Finding a target mean nearest-neighbour distance among crystals that contain carbon

We calculate the mean nearest-neighbour distance of 11 crystals that contain carbon one by one with rev-vdW-DF2 in VASP 6.6.1 until one lands within 0.030 Å of 2.290 Å. We have the mean atomic mass for all candidates in advance, as listed here.

```
candidate    structure  mean atomic mass (u)
Zr3VC4           Pm-3m                    47
Zr2Si3GeC4        P3m1                    39
TaSi3SnC3          R3m                    52
Zr2Hf2C3N         R-3m                    74
Si5SnPbC5         P3m1                    44
HC               P-3m1                     7
BeHg2SiC2        P-6m2                    77
Si2Sn3C3          P3m1                    56
Ta2Si4Ge3C3       P3m1                    61
AgC12           P6/mmm                    19
Zr2GaC        P6_3/mmc                    66
```

The choice draws on earlier results for crystals that contain carbon: where the mean atomic mass is higher, the mean nearest-neighbour distance is mostly larger as well.

We start with Ta2Si4Ge3C3, which gives 2.101 Å. To raise the value, we pick a crystal with a higher mean atomic mass, Zr2Hf2C3N at 74 u. It gives 2.289 Å. This crystal fits the target of 2.290 Å, and the search stops here.